We seek the pressure that brings the product of resistivity and mean free path of YGa2 (P6/mmm) to 15.38 ×10⁻¹⁶ Ω m². The tolerance is 0.03 ×10⁻¹⁶ Ω m². Calculations use r2SCAN in the unnamed plane-wave code. Calculations are available only at 0, 1, 2 and 4 GPa.

We start at 0 GPa. This gives 15.55 ×10⁻¹⁶ Ω m². The search began at an end of the available settings. That result exceeds the target. The next candidate is 2 GPa, on the only side left. It yields 15.26 ×10⁻¹⁶ Ω m². A straight line through the last two points meets the target near 1.2 GPa. We take 1 GPa, the nearest setting, which gives 15.39 ×10⁻¹⁶ Ω m². The tolerance is met, and the search ends here.

A full list of the runs, in order, is given below.

| pressure (GPa) | resistivity × mean free path (×10⁻¹⁶ Ω m²) |
|---|---|
| 0 | 15.55 |
| 2 | 15.26 |
| 1 | 15.39 |